This problem asks for the biaxial strain in the (001) plane that brings the volume per atom of AlGaNi6 (P4/mmm) to 10.931 Å³, within 0.020 Å³. Each run is a PBEsol calculation in VASP. A run may be performed at each of the settings -2, -1, 0, +1 and +2 %, but at no other setting.

Starting at +1 %, the calculation gives 11.016 Å³.

The current value is too high. It is known that stretching a crystal usually gives it more volume, so the search continues with 0 %, which yields 10.940 Å³. The target is thus met within the tolerance, and the search concludes after two runs.